The target is a volume per atom of 21.5 Å³, within 0.6 Å³. There are 14 crystals of space group Ima2 to choose from. Candidates are calculated one by one, using PBE in GPAW.

For each candidate, the mean atomic mass is known in advance. It is shown below.

| candidate | mean atomic mass (u) |
|---|---|
| Sr2In2O5 | 53.88 |
| In2TeS | 97.32 |
| FeCoB | 41.86 |
| GaAlAs2 | 61.64 |
| Ge2TeS3 | 61.51 |
| HgSnTeSe | 131.47 |
| AlIn3SbAsP2 | 78.76 |
| KNaGeAs2 | 56.91 |
| GaInTeSe | 97.78 |
| Mg2SeS | 39.91 |
| HgCdTe2 | 142.05 |
| Li2AlGaGe2 | 42.64 |
| Ga2TeS | 74.78 |
| Hf2TeS3 | 96.79 |

For crystals of space group Ima2, earlier results link two properties. When the mean atomic mass is higher, the volume per atom is mostly larger. The search follows this trend.

The first calculation is for AlIn3SbAsP2. It gives a volume per atom of 27.9 Å³. That is too high. So the next crystal should have a lower mean atomic mass. The choice is Sr2In2O5, with a mean atomic mass of 53.88 u. It gives 16.1 Å³. The last two results define a straight line. That line meets the target at a mean atomic mass near 65.27 u. So GaAlAs2 is next, at 61.64 u. It yields 23.8 Å³. A straight line through the last two results puts the target at a mean atomic mass of about 59.32 u. Among the crystals left, Ge2TeS3 comes nearest, at 61.51 u. It gives 21.8 Å³. The value lies within the tolerance. The crystal we wanted has been found.